In this example we search 15 lead-doped crystals for one with a substitution energy of 3.76 eV, within 0.10 eV. Each candidate's substitution energy is calculated in turn with PET-OMat-S in UPET. Earlier calculations give the distance to the site's neighbours for every candidate, as shown here.

| candidate | crystal structure | defect | mean distance to neighbours (Å) |
|---|---|---|---|
| Ga2Ag2TeS3 | C2 | Pb-doped, cell of 32 atoms | 2.845 |
| AlPt3 | I4/mcm | Pb-doped, cell of 32 atoms | 2.883 |
| In4AsP3 | R3m | Pb-doped, cell of 32 atoms | 2.696 |
| AlGa2SbAs2 | P3m1 | Pb-doped, cell of 24 atoms | 2.827 |
| RuSbAs | Pmn2_1 | Pb-doped, −1% biaxial strain in the (010) plane, cell of 24 atoms | 2.731 |
| MgCu4Sn | F-43m | Pb-doped, cell of 24 atoms | 2.997 |
| Ta3Ga2 | P4/mbm | Pb-doped, cell of 30 atoms | 2.803 |
| MgZnAl4S8 | F-43m | Pb-doped, cell of 28 atoms | 2.748 |
| LiAlS2 | R3m | Pb-doped, cell of 28 atoms | 2.820 |
| InGaZnO4 | R3m | Pb-doped, cell of 28 atoms | 2.191 |
| SnSbPS6 | R3 | Pb-doped, cell of 36 atoms | 2.910 |
| Ca2NbBiO6 | Amm2 | Pb-doped, cell of 40 atoms | 2.604 |
| Al7Cu | P2/m | Pb-doped, cell of 32 atoms | 2.995 |
| CdPt3 | Cu3Au type | Pb-doped, cell of 32 atoms | 2.891 |
| ScZnGaO4 | R3m | Pb-doped, cell of 28 atoms | 2.358 |

We can use earlier results for lead-doped crystals here: those with a larger distance to the site's neighbours mostly have a lower substitution energy, so this guides the choice. Our first calculation is for Pb-doped RuSbAs, and it gives 1.67 eV. Since the value is too low, we look for a smaller distance to the site's neighbours. Pb-doped Ca2NbBiO6 has 2.604 Å, and its result is 3.82 eV. This lies within the tolerance, so we have found our crystal after two runs.